This search goes through 16 crystals of space group Cmm2 to find a formation energy of -2.7423 eV/atom, within 0.1000 eV/atom. We calculate the formation energy with PBEsol in VASP 6.6.1 for one crystal at a time.

The table below lists the mean atomic mass of each candidate, which is already known:

```
candidate     mean atomic mass (u)
TaWMo2Si8                     65.1
TaNbW2Si8                     72.2
ZrHf2SiO8                     50.4
TiNb2VO8                      34.4
Hf2NbVO8                      52.4
ZrWGe2O8                      45.7
ZrCo5IrGe6                    78.0
Ti2VWO8                       38.2
Hf2SiSnO8                     52.6
TaNbMo2                      116.4
HfTi2NbO8                     41.3
TaV2WO8                       49.6
Sc3Al3Ga2As8                  59.7
MgCo3Ni3Sn6                   83.8
VCu3Se2S2                     58.0
Hf2TiWO8                      59.7
```

Earlier results for crystals of space group Cmm2 show that those with a higher mean atomic mass mostly have a higher formation energy, and this guides the choice of the next candidate.

1. Starting with VCu3Se2S2, we find a formation energy of -0.5518 eV/atom.
2. Since the value is too high, we choose Ti2VWO8, with a lower mean atomic mass of 38.2 u. The calculation gives -2.6865 eV/atom.

With this result, the search has found the crystal it needs.